Strain along a shortest lattice vector under uniaxial stress required for a target minimum direct gap in TiPt2Se4S2 (single layer)

This search determines the strain along a shortest lattice vector under uniaxial stress that gives TiPt2Se4S2 (single layer) a minimum direct gap of 0.655 eV within 0.020 eV. Each run is a PBEsol calculation in VASP 6.6.1. Results can be obtained for -2, -1, 0, +1 and +2 %, and for no setting in between or beyond.

A first run at 0 % yields 0.689 eV. Too high so far. To find out which way to go, a second run is made at −1 %, with the result 0.610 eV. No setting meets the target. −1 % and 0 % are neighbouring settings whose results bracket 0.655 eV, but neither lies within the tolerance. The closer one is 0 %, with 0.689 eV. A straight line between the two results reaches 0.655 eV at about −0.4 %.